At what share of S replaced by N does the lattice parameter a of ScS (rock salt) reach 3.19 Å, to within 0.03 Å? We answer this with calculations using PBE in VASP. Only the settings 0, 33.3, 66.7 and 100 % are open to calculation, and no values in between can be tried.

At 66.7 %, the starting point, the result is 3.30 Å. The value is too high, but from one run we cannot tell the direction. So we try 100 %, which gives 3.19 Å. This is within the tolerance, and the search ends here after two runs.